### The mean nearest-neighbour distance of crystals that contain lead compared with a target value

Among 14 crystals that contain lead, a crystal with a mean nearest-neighbour distance of 2.141 Å, within 0.030 Å, is sought. Calculations with LDA in CP2K are carried out for one candidate after another.

The following table gives the known mean atomic mass of each candidate.

```
candidate         structure  mean atomic mass (u)
MgCdPb2O4              P4mm                    77
SnPb2C                P-4m2                   136
Si5Ge6Pb                 Cm                    65
PbSO                 P4/nmm                    85
Pb2SeS               P4/nmm                   131
Zn2HgPb               F-43m                   135
Pb2OF2                 C2/m                    94
Pb2SeS                 Pmm2                   131
SiPbO3     cubic perovskite                    57
Pb2SeS                  R3m                   131
Cd2SnPbS4              Cmmm                    85
SnPb2SeS2              Imm2                   113
Pb2C                   Imma                   142
CsPbI2Br             P4/mmm                   135
```

Among crystals that contain lead, a higher mean atomic mass has mostly been found together with a larger mean nearest-neighbour distance in earlier results, and the selection was guided accordingly.

The calculation for the first candidate, Pb2SeS (P4/nmm), yields 2.903 Å. Since the value is too high, a candidate with a lower mean atomic mass is chosen. MgCdPb2O4 (77 u) gives 2.154 Å. The target of 2.141 Å is matched within the tolerance by this crystal, and the search was closed after two runs.